A search among crystals of space group R3 that contain oxygen for a chosen longitudinal speed of sound

LDA calculations in the unnamed code, done one candidate at a time, are used to find which of 9 crystals of space group R3 that contain oxygen has a longitudinal speed of sound within 0.080 km/s of 6.787 km/s.

The volume per atom of each candidate is known from earlier calculations and is listed in the table below.

| candidate | volume per atom (Å³) |
|---|---|
| AlGa2InO6 | 9.76 |
| YSc2AlO6 | 11.07 |
| Na2Li2TaNb3O12 | 10.94 |
| ScGaIn2O6 | 11.30 |
| ScAlGa2O6 | 9.59 |
| Sc2AlInO6 | 10.65 |
| NaLiTaNbO6 | 10.94 |
| YScAl2O6 | 10.23 |
| ScAl2GaO6 | 9.29 |

We can use a trend from earlier results for crystals of space group R3 that contain oxygen: those with a larger volume per atom mostly show a lower longitudinal speed of sound.

We start with AlGa2InO6, which gives 7.405 km/s. The result is too high. Going to a larger volume per atom leads us to YScAl2O6 (volume per atom 10.23 Å³), with a result of 8.393 km/s. YScAl2O6 does not follow the rule of thumb, since its result lies further from the target. So the volume per atom is not all that counts, and the search continues. Because the last result is too high, the next choice is ScGaIn2O6, a crystal with a larger volume per atom (11.30 Å³). It gives 6.767 km/s. This crystal meets the target within the tolerance, and no further candidates need to be checked.